Calculations with HSE06 in VASP 6.6.1 were run one candidate at a time to find which of 9 crystals that contain nitrogen had a band gap of 1.5 eV, within 0.1 eV. The crystal structures had been relaxed beforehand with LDA.

Before the search, the mean atomic mass of every candidate was already known. The values are listed here.

\begin{tabular}{lr}
\hline
candidate & mean atomic mass (u) \\
\hline
Hf5GeN8 (Pm) & 76.9 \\
ZnSiN2 (Pna2\_1) & 30.4 \\
ScAlN2 (R-3m) & 25.0 \\
Sc2InN3 (I4/mmm) & 41.1 \\
HfTi3AlN3 (P-3m1) & 48.9 \\
ScGaN2 (Cm) & 35.7 \\
ScGa5N6 (P3m1) & 39.8 \\
AlGa5N6 (P3m1) & 38.3 \\
Y3InN4 (Pm-3m) & 54.7 \\
\hline
\end{tabular}

Among crystals that contain nitrogen, earlier results indicated that the band gap was mostly smaller where the mean atomic mass was higher. The search was guided by this.

First, Y3InN4 was calculated, giving a band gap of 0.5 eV. Since the value was too low, the next candidate had a lower mean atomic mass. This was HfTi3AlN3, with a mean atomic mass of 48.9 u, and it gave 0.0 eV. HfTi3AlN3 did not follow the rule of thumb, and its result ended further from the target. The mean atomic mass therefore did not fully decide the outcome, and we carried on. Because the last result was too low, ScGaN2, with a lower mean atomic mass of 35.7 u, was calculated next and gave 3.3 eV. The last two results, joined by a straight line, suggested a mean atomic mass of about 42.9 u. The next run was therefore for Sc2InN3, at 41.1 u, and gave 1.5 eV. This was the crystal in question, found after four runs.